## Search for a target density among crystals that contain carbon

Which of 12 crystals that contain carbon has a density of 4.8 g/cm³, to within 0.4 g/cm³? The density is obtained candidate by candidate from rVV10 calculations in Quantum ESPRESSO. The mean atomic mass of each candidate is already known and is listed below.

| candidate | structure | mean atomic mass (u) |
|---|---|---|
| SiC | zinc blende | 20.0 |
| InAuB2C2 | P-3m1 | 59.6 |
| H5C4SNO4 | P-1 | 10.9 |
| Te2C | rutile | 89.1 |
| MoSi2C3 | P3m1 | 31.4 |
| CS2 | rutile | 25.4 |
| Si7Ge2C5 | R3m | 28.7 |
| SiC | rock salt | 20.0 |
| InHgB2C2 | P-3m1 | 60.2 |
| TaC | P6_3/mmc | 96.5 |
| Ta2GaC | P6_3/mmc | 110.9 |
| GePbTeC | R3m | 104.9 |

Among crystals that contain carbon, a higher mean atomic mass has in earlier results mostly gone together with a higher density, and the selection follows this relation.

For the first candidate, SiC (zinc blende), the calculation gives 3.1 g/cm³. This is too low, so a crystal with a higher mean atomic mass is taken next: MoSi2C3, whose mean atomic mass is 31.4 u. It gives 4.5 g/cm³. With its result inside the tolerance, this crystal is the one sought, and no further candidates are examined.